The question addressed is which pressure brings the minimum direct gap of Na3Y3Se5S (Cm) to 2.263 eV, within 0.005 eV. Answers are obtained from optB88-vdW calculations carried out in VASP 6.6.1. Structural relaxation was carried out beforehand with a different method, r2SCAN. Calculations are available only at the following settings: 0, 1, 2 and 4 GPa.

Starting at 1 GPa, one obtains 2.337 eV. The value is too high. Since one run alone does not indicate the direction, a further calculation is performed at 0 GPa. It yields 2.363 eV. A straight line through the last two results reaches the target at about 3.8 GPa. The nearest available setting, 4 GPa, gives 2.264 eV. The result lies within the tolerance, so the search is concluded.